Screening films with (100) faces by work function

Target: a work function of 4.4 eV, within 0.1 eV. The candidates are 11 films with (100) faces. We run LDA calculations in Quantum ESPRESSO, one crystal after another. Earlier calculations give the mean nearest-neighbour distance of each candidate. The table below lists them.

```
candidate       crystal structure   film  mean nearest-neighbour distance (Å)
IrSbS(100)                 Pmn2_1  9.6 Å                               2.3592
Cu2IN(100)                  I-4m2  3.5 Å                               1.9239
SrAlAg2Sb(100)               I4mm  6.7 Å                               2.7022
TaAl2Ni(100)                I-4m2  3.8 Å                               2.4903
Au(100)                    I4/mmm  5.1 Å                               2.7629
Ni3Mo(100)                   Pmmn  8.3 Å                               2.4346
Al2Cu(100)                 I4/mcm  8.9 Å                               2.4393
FeCoNi(100)                  Imm2  6.0 Å                               2.3353
P3N5(100)                    Imm2  6.5 Å                               1.6271
YAg2(100)                  I4/mmm  5.4 Å                               2.9072
TaRuO4(100)                  Cmmm  6.4 Å                               1.9029
```

Earlier results for films with (100) faces show a trend. Those with a larger mean nearest-neighbour distance mostly have a smaller work function. We use this to guide the choice. We start with YAg2(100). The result is 3.9 eV. Since the value is too low, we look for a smaller mean nearest-neighbour distance. SrAlAg2Sb(100) has 2.7022 Å. It gives 3.8 eV. The rule of thumb fails for SrAlAg2Sb(100). Its result moved away from the target, so the mean nearest-neighbour distance is not the whole story. Since the value is too low, we look for a smaller mean nearest-neighbour distance. Ni3Mo(100) has 2.4346 Å. It gives 5.3 eV. A straight line through the last two results puts the target at a mean nearest-neighbour distance of about 2.5952 Å. Of the remaining candidates, TaAl2Ni(100) comes nearest (2.4903 Å). It gives 4.2 eV. The result is below the target. The next candidate should have a smaller mean nearest-neighbour distance. We take Al2Cu(100), whose mean nearest-neighbour distance is 2.4393 Å, and get 4.4 eV. The result is close enough to the target. So this crystal is the one we wanted.